Calculations with LDA in Quantum ESPRESSO were used to find the pressure that brings the band gap of LiZnP (half-Heusler) to 0.86 eV within 0.01 eV. Calculations are available only at 0, 3, 6 and 12 GPa.

A first run was made at 0 GPa. It gives 1.08 eV. A value that is too high at the very end of the range leaves only the settings on one side to be tried, and the search accordingly moved to 6 GPa, where the result was 0.97 eV.

A linear estimate based on the last two runs gives about 12.0 GPa. Of the available settings, 12 GPa is closest. It yields 0.86 eV. This meets the target within the tolerance, so the search terminates.